**Screening crystals of space group P4/mmm by longitudinal speed of sound**

Which of these 14 crystals of space group P4/mmm has a longitudinal speed of sound of 5.255 km/s, give or take 0.100 km/s? We work through them one by one with PET-OMat-S runs in UPET.

Below is the mean nearest-neighbour distance per candidate, as found in earlier calculations.

| candidate | mean nearest-neighbour distance (Å) |
|---|---|
| Ti3Cu2Mo | 2.672 |
| FeCu | 2.481 |
| CuIr | 2.656 |
| TaAl | 2.824 |
| Al6Ni3PtRu2 | 2.547 |
| PdRu | 2.709 |
| Cs2ZnPbBr6 | 2.965 |
| TiCrN2 | 2.095 |
| BaSrZr2O6 | 2.266 |
| CsYV2O6 | 2.104 |
| Ga3Co2Ir | 2.528 |
| TaCu2Ru | 2.595 |
| HfAlC2 | 2.214 |
| Ta3NbC4 | 2.225 |

In earlier results for crystals of space group P4/mmm, those with a larger mean nearest-neighbour distance mostly showed a lower longitudinal speed of sound. So we lean on the mean nearest-neighbour distance when choosing. We started with HfAlC2. Its longitudinal speed of sound comes out at 6.583 km/s. Since the value exceeds the target, the next candidate is FeCu, whose mean nearest-neighbour distance is larger at 2.481 Å. Its result is 5.262 km/s. So this crystal is the one the search was after. Done after two runs.